**Determination of the pressure that yields a target band gap in PbTiO3 (cubic perovskite)**

This section determines the pressure at which the band gap of PbTiO3 (cubic perovskite) equals 1.54 eV to within 0.01 eV, using PBE calculations in VASP. Runs can be performed at 0, 4, 8 and 16 GPa and at no other settings.

The search begins at 8 GPa, where the value is 1.59 eV.

As the result is too high and its dependence on the setting is not yet known, a second run follows at 16 GPa, which yields 1.53 eV.

Since this is within the tolerance, the search terminates here, having required two runs.

The setting at which the value would be exactly 1.54 eV is estimated by interpolation as about 14.67 GPa.